### Screening crystals that contain lithium for static permittivity

Which of 11 crystals that contain lithium has a static permittivity of 13.40, within 0.30? Candidates are calculated one after another with PBEsol in VASP. The table lists the minimum direct gap for each candidate, known from earlier calculations.

| candidate | structure | minimum direct gap (eV) |
|---|---|---|
| KLiCdTe2 | I-4m2 | 1.339 |
| Li2CN2 | I4/mmm | 3.635 |
| LiI | zinc blende | 4.323 |
| Li2SiN2 | I4/mmm | 1.631 |
| LiBr | wurtzite | 4.827 |
| Li2BrCl | P3m1 | 5.036 |
| CaLi4Se2I2 | P4/mmm | 2.315 |
| Li2Ga2TeO3 | C2 | 1.929 |
| LiBO2 | I-42d | 7.277 |
| NaLiZrMoO6 | R3 | 2.436 |
| Li2S3 | Cmc2_1 | 1.827 |

Within crystals that contain lithium, earlier results link a larger minimum direct gap to a lower static permittivity in most cases, which guides the choice of candidates. Li2Ga2TeO3 comes first. Its static permittivity is 12.28. With the result too low, Li2SiN2 is chosen for its smaller minimum direct gap of 1.631 eV. It returns 6.61. The rule of thumb fails for Li2SiN2, whose result moved away from the target. The search continues with this in mind, as minimum direct gap is not all that matters. Since the result falls short of the target, KLiCdTe2 follows, its minimum direct gap being smaller at 1.339 eV. The result is 13.35. That value meets the target of 13.40, so this crystal is the one looked for.